## Finding the right share of Zn replaced by Mg for a chosen lattice parameter c in ZnSe (wurtzite)

We look for the share of Zn replaced by Mg that gives ZnSe (wurtzite) a lattice parameter c of 6.787 Å, within 0.010 Å. Each run is a PBEsol calculation in ABINIT 10.8.3. Runs were possible at a fixed set of settings only. These were 0, 25, 50, 75 and 100 %.

The search begins at 0 %, with a result of 6.535 Å. With 25 %, the value is 6.617 Å. This setting comes next because the first run, at one end of the range, gave a value that was too low. Only one side was left to try. A linear estimate puts the target at roughly 77 %. We try 75 %, the nearest setting, and get 6.748 Å. A linear estimate from the last two results points to about 90 %. We run the closest setting, 100 %, and get 6.785 Å. That is within the tolerance, and the search ends.